At which biaxial strain in the (0001) plane does BeTe (wurtzite) have a mean nearest-neighbour distance of 2.413 Å, within 0.002 Å? We answer this question with PET-OMat-S calculations in UPET. We can only run the calculations at -2.25, -1.5, -0.75 and 0 %.

The search starts at 0 %, where the result is 2.451 Å. So far the result is too high. We know that stretching a crystal usually moves its atoms apart. This points to −0.75 %, which yields 2.439 Å. Drawing a straight line through the last two results, we place the target at about −2.38 %. At −2.25 %, the nearest setting we can use, the result is 2.413 Å. This meets the target of 2.413 Å within the tolerance, and the search finishes after three runs.